We search 10 crystals of four elements for one with a band gap of 4.8 eV within 0.1 eV, calculating band gap with HSE06 in VASP for one candidate at a time. All structures had been relaxed with PBEsol prior to these calculations. The candidates and their known mean atomic mass:

```json
[
  {"candidate": "ZrTiGe2O8", "structure": "P2/m", "mean atomic mass (u)": 34.4},
  {"candidate": "AlAg2BS4", "structure": "I-4", "mean atomic mass (u)": 47.7},
  {"candidate": "AlGa2InAs4", "structure": "Pm", "mean atomic mass (u)": 72.6},
  {"candidate": "CsKMnF4", "structure": "I4mm", "mean atomic mass (u)": 43.3},
  {"candidate": "Zn5HgTe4Se2", "structure": "P3m1", "mean atomic mass (u)": 99.7},
  {"candidate": "Na2TaNbO6", "structure": "P4/m", "mean atomic mass (u)": 41.6},
  {"candidate": "Mg2Hg2Te3S", "structure": "Pmm2", "mean atomic mass (u)": 108.1},
  {"candidate": "Mg4SiSnO8", "structure": "P3m1", "mean atomic mass (u)": 26.6},
  {"candidate": "BaCuSeF", "structure": "P4/nmm", "mean atomic mass (u)": 74.7},
  {"candidate": "MnCd2Te2Se", "structure": "Imm2", "mean atomic mass (u)": 102.3}
]
```

Among crystals of four elements, previous calculations indicate that those with a higher mean atomic mass mostly have a smaller band gap, which is used to select the next candidate.

1. For ZrTiGe2O8, the first candidate, the calculated band gap is 2.9 eV.
2. The last value lies below the target. Moving to a lower mean atomic mass, Mg4SiSnO8 (26.6 u) is calculated, and 4.7 eV is obtained.

This crystal is therefore identified as the one sought, and no further candidates are examined.